Maximum zone-centre phonon frequency without LO shift of crystals of space group P-3m1 and selection of a candidate

For 9 crystals of space group P-3m1, the task is to find one whose maximum zone-centre phonon frequency without LO shift equals 310 cm⁻¹ within 20 cm⁻¹, by calculating the maximum zone-centre phonon frequency without LO shift of single candidates in UPET 0.3.1 with PET-MAD-S 1.6.

The following values of bulk modulus were taken from earlier calculations on the candidates.

```
candidate  bulk modulus (GPa)
Ta5NbC6                   249
InAuSn2                    45
P3Se2S                     85
InAu3Bi4                   63
InAg2Au                    83
AuSn2Bi                    65
Ti6CN5                    252
HfTiN2                    242
InCu2Au                   104
```

Earlier results for crystals of space group P-3m1 show that those with a higher bulk modulus mostly have a higher maximum zone-centre phonon frequency without LO shift. This is used to guide the choice of candidates. A first calculation for InAu3Bi4 gave a maximum zone-centre phonon frequency without LO shift of 134 cm⁻¹. Being below the target, the result points to a higher bulk modulus. For InCu2Au (bulk modulus 104 GPa), the calculation gave 212 cm⁻¹. To bring the value up, the next pick had a higher bulk modulus. It was HfTiN2, whose bulk modulus was 242 GPa, and the result was 559 cm⁻¹. The range from 104 GPa to 242 GPa is indicated for the bulk modulus of the wanted crystal by the results so far and by the rule used to guide the search. No untried candidate is found in that range, so the search is closed without a result. The closest value obtained was that of InCu2Au, 212 cm⁻¹.